The task is to find the biaxial strain in the (001) plane that gives BeSe (zinc blende) a band gap of 2.388 eV. The result may differ from the target by 0.010 eV. Each run uses AM05 in ABINIT. The geometries come from an earlier relaxation with PBEsol, a separate method. The available settings are limited to -2.25, -1.5, -0.75 and 0 %.

The first run is at 0 %. It gives 2.543 eV. With the starting setting at the edge of what is available and its result above the target, the search can only proceed in one direction. It moves to −1.5 %, where the calculation returns 2.383 eV. This value is close enough to 2.388 eV. The search ends after two runs.